Aim: find which of 11 crystals of space group P4/mmm has a transverse speed of sound of 4.029 km/s, within 0.090 km/s. The transverse speed of sound is calculated with PET-MAD-S 1.6 in UPET, one candidate at a time.

Earlier calculations give the mean nearest-neighbour distance of each candidate. The table lists them.

```
candidate  mean nearest-neighbour distance (Å)
ZrMoC2                                   2.247
Li2BrCl                                  2.649
Ti3Al2W                                  2.739
Cs2YAgCl6                                2.805
TaW2Mo3                                  2.746
Tl2BrCl                                  3.377
Al2RhRu                                  2.582
TiNbAl5Cu                                2.693
AlIr2W                                   2.637
TaMoC2                                   2.205
LaSc2S4Br                                2.590
```

Guide for the search: in earlier results for crystals of space group P4/mmm, the transverse speed of sound is mostly lower where the mean nearest-neighbour distance is larger.

1. Run 1 is for Li2BrCl. It gives 2.651 km/s.
2. This is too low. The next choice is ZrMoC2, whose mean nearest-neighbour distance is smaller, at 2.247 Å. It gives 4.054 km/s.

The result is within the tolerance. This crystal is the answer. The search took two runs.